The task is to find one of 12 crystals that contain silicon whose shear modulus is 50.07 GPa, within 5.00 GPa. The shear modulus is obtained from calculations with PET-OMat-S in UPET, made for a single candidate at a time.

As a starting point, the following table lists the volume per atom for each candidate, as known from earlier calculations.

| candidate | structure | volume per atom (Å³) |
|---|---|---|
| Hf3TaSiGe | Aem2 | 18.363 |
| Si4SnC5 | I-4m2 | 11.515 |
| Hf2Si2Ge3C | Fmm2 | 18.892 |
| Mn4SiGe3 | R3 | 13.168 |
| SiGeSn3 | Pm | 30.477 |
| Na2Al2SiGe | P4mm | 21.342 |
| YMg3Si2 | P6/mmm | 20.646 |
| CeNi2SiGe | I4mm | 16.072 |
| W2MoSi5Ge | Cm | 13.922 |
| W3Si4Ge2 | Fmm2 | 14.232 |
| CoIrRuSi6 | Imm2 | 14.281 |
| SiGe | I2_12_12_1 | 21.946 |

Earlier results for crystals that contain silicon show that those with a larger volume per atom mostly have a lower shear modulus. This guides the choice among the candidates.

We begin with CoIrRuSi6, for which the calculation gives 60.78 GPa. The value is above the target, and the next candidate is therefore CeNi2SiGe, whose volume per atom of 16.072 Å³ is larger. Its result is 50.82 GPa. This is the crystal that was sought, and the search ends here.